Finding the biaxial strain in the (001) plane that gives SiC (zinc blende) a chosen density

Our target is a density of 3.177 g/cm³ for SiC (zinc blende), within 0.009 g/cm³. We vary the biaxial strain in the (001) plane and calculate each setting with PET-OMat-S in UPET 0.3.1. We treat the settings as a discrete list: 0, +1.5, +3 and +4.5 %. A run at any value outside this list is not possible.

We begin at +1.5 %, which gives 3.115 g/cm³.

So far the result is too low. We know that stretching a crystal usually lowers its density. This points us to 0 %, and the run there gives 3.177 g/cm³. This result meets the target within the tolerance, and the search ends.